Worked problem: a target band gap among crystals of three elements

Problem: which of 12 crystals of three elements has a band gap of 3.40 eV, within 0.10 eV? The band gap is calculated with PBEsol+D3(BJ) in SIESTA 5.4.2, one candidate at a time. The crystal structures were relaxed beforehand with another method, PBE.

The table gives the known mean atomic mass of the candidates:

| candidate | structure | mean atomic mass (u) |
|---|---|---|
| LiAlO2 | R-3m | 16.48 |
| Mg2SeS | R3m | 39.91 |
| SiGeO4 | P6_3mc | 27.45 |
| Ga4PN3 | P-43m | 43.99 |
| ZnSiN2 | R3m | 30.37 |
| MgZn3O4 | P3m1 | 35.56 |
| AlInAs2 | R3m | 72.91 |
| K2SeBr6 | I4/mmm | 70.73 |
| Ga3SbAs2 | P3m1 | 80.13 |
| Si3Ge3N8 | Pm | 29.59 |
| Mg2ZnO3 | Immm | 27.00 |
| Ga8P5N3 | I-4m2 | 47.17 |

Among crystals of three elements, a higher mean atomic mass has mostly gone with a smaller band gap in earlier results, so the search uses this as a guide. The first candidate is SiGeO4, with a band gap of 3.63 eV. The result lies above the target, so ZnSiN2, whose mean atomic mass is higher at 30.37 u, is tried. It gives 0.66 eV. That is too low, so a crystal with a lower mean atomic mass comes next: Si3Ge3N8, with a mean atomic mass of 29.59 u. It gives 3.10 eV. Answer: none of the remaining candidates. To reach the target of 3.40 eV, the wanted crystal would need a mean atomic mass from 27.45 u to 29.59 u, judging by the results so far and the rule used in the search. No untried candidate lies in that range. The nearest result came from SiGeO4, at 3.63 eV.